## Selection of a crystal by density from crystals that contain copper

Among 13 crystals that contain copper, the search looks for a density of 5.20 g/cm³, allowing 0.20 g/cm³. Each candidate is calculated separately with CHGNet 0.3.0 in the chgnet package.

Candidates, with their mean atomic mass as already known:

| candidate | mean atomic mass (u) |
|---|---|
| CaCuO2 (P4/mmm) | 33.91 |
| Al6CoCu4Ir (P2/m) | 55.60 |
| Cu2Pd (I4/mmm) | 77.84 |
| CuAsF4 (Cmmm) | 35.74 |
| Cu3TeS3Cl (R3m) | 56.23 |
| LaCuPO (P4/nmm) | 62.36 |
| CuBr (zinc blende) | 71.72 |
| Ga3InCu4O8 (P-3m1) | 44.14 |
| CuScO2 (P6_3/mmc) | 35.12 |
| Cu3Pt (Cu3Au type) | 96.43 |
| Ba2LaCu3O7 (Pmmm) | 55.09 |
| GaInCu2Se4 (I-4) | 78.44 |
| ZnCu2O4 (I4_1/amd) | 36.64 |

Earlier results for crystals that contain copper show that those with a higher mean atomic mass mostly have a higher density. This guides the choice of candidates. The search starts with Cu2Pd, which gives 9.90 g/cm³. This is too high, so the next candidate has a lower mean atomic mass: ZnCu2O4, with 36.64 u. It gives 5.32 g/cm³. With 5.32 g/cm³, ZnCu2O4 meets the target. The search ends after two runs.